## Sheets that contain tantalum: a search by work function

Which of 11 sheets that contain tantalum has a work function of 7.1 eV, within 0.1 eV? I calculate the work function with PBE in Quantum ESPRESSO, one candidate at a time. From earlier calculations I already know the mean nearest-neighbour distance of every candidate:

```
candidate,mean nearest-neighbour distance (Å)
TaWS4,2.4358
HfTaSe4,2.6298
TaSe2,2.6136
TaW3S8,2.4274
Ta3Se2S4,2.5072
ScTaTe2Se2,2.6957
Ta3Se5S,2.5515
TaWO4,2.0516
Ta2NiSe5,2.4804
TaNbSe2S2,2.5140
TaNbTe2Se2,2.6778
```

For sheets that contain tantalum, a larger mean nearest-neighbour distance has mostly gone with a smaller work function in earlier results, and this guides my choice. My first calculation is for HfTaSe4, which gives 4.8 eV. The result is below the target. I therefore choose TaW3S8, with a smaller mean nearest-neighbour distance of 2.4274 Å, and get 5.7 eV. I draw a straight line through the last two points and read off a mean nearest-neighbour distance of about 2.1126 Å. Among those left, TaWO4 (2.0516 Å) is nearest, and I get 7.1 eV. That fits 7.1 eV within the tolerance, and the search ends after three runs.